The task is to find which of 11 crystals that contain tin has a band gap of 1.009 eV, to within 0.100 eV. We work through the candidates one by one. The calculations use SCAN in VASP. The crystal structures were relaxed with LDA before these calculations.

We already know the mean atomic mass for all candidates. The table shows these values.

| candidate | mean atomic mass (u) |
|---|---|
| Sn3N4 (P6_3/m) | 58.88 |
| Ta3Sn (Pm-3n) | 165.39 |
| Ba2SrCaSn4O12 (I4/mmm) | 53.46 |
| Hf2GeSnO8 (Pm) | 56.36 |
| HfGe2SnO8 (P-1) | 47.54 |
| SnPbTe2 (R-3m) | 145.28 |
| Ba6PtSnO2 (P4/mmm) | 116.98 |
| SrSnO3 (P4/mbm) | 50.87 |
| Hf2AgIrSn2 (R3m) | 149.08 |
| SiGeSnN4 (P2_1/m) | 39.35 |
| K2SnCl6 (Fm-3m) | 45.51 |

Earlier results for crystals that contain tin show a trend. Those with a higher mean atomic mass mostly have a smaller band gap. I used this to choose the next candidate.

1. First we calculate Hf2GeSnO8. It gives 3.400 eV.
2. Since the result is too high, we look for a higher mean atomic mass. Hf2AgIrSn2 has 149.08 u. Its result is 0.945 eV.

It meets the target within the tolerance. The search needed two runs to find this crystal.